At which biaxial strain in the (100) plane does the mean nearest-neighbour distance of ZrTiO4 (P2_1/m) reach 1.9829 Å, within 0.0003 Å? We answer this with SevenNet-l3i5 calculations in SevenNet 0.13.0. The workflow accepts only -1.5, -0.75, 0, +0.75 and +1.5 % as settings, so the answer has to come from this list.

We start at +0.75 % and get 1.9820 Å. The current value is too low. Physics tells us that stretching a crystal usually moves its atoms apart. On that basis we pick +1.5 % next and get 1.9828 Å. This meets the target of 1.9829 Å within the tolerance, which ends the search after two runs.